The search covers 10 crystals that contain palladium, with the goal of a maximum atomic spin moment of 1.6 μB within 0.1 μB. One candidate at a time is calculated with vdW-DF-cx, run in SIESTA 5.4.2. All crystals were first relaxed with PBEsol, and the calculations were then performed on the relaxed structures.

Earlier calculations provide the density of states near the Fermi level for every candidate. These values are collected in the following table.

\begin{tabular}{lr}
\hline
candidate & DOS within 0.2 eV of the Fermi level (states/eV per atom) \\
\hline
FeCoNiPd (Pmm2) & 1.0 \\
Fe2Ni3PdPt2 (Pmm2) & 0.8 \\
Co3Pd (P4/mmm) & 1.1 \\
Ni5Pd (P2/m) & 1.7 \\
FeNiPdPt (P4/mmm) & 0.9 \\
FeNiPdPt (R3m) & 1.0 \\
FeCo2Pd (P4/mmm) & 0.9 \\
Fe6PdPt (P4/mmm) & 1.1 \\
NiPd3 (C2/c) & 1.7 \\
Co5Pd3 (C2/m) & 1.0 \\
\hline
\end{tabular}

Previous work on crystals that contain palladium indicates that a higher density of states near the Fermi level usually accompanies a smaller maximum atomic spin moment. This relation helps decide which candidate to try next.

For Fe2Ni3PdPt2, the first candidate, the result is 3.0 μB. The value is above the target. The next candidate therefore has a higher density of states near the Fermi level: Co3Pd, at 1.1 states/eV per atom, gives 1.7 μB. This is the crystal the search was looking for, so no further candidates need to be checked.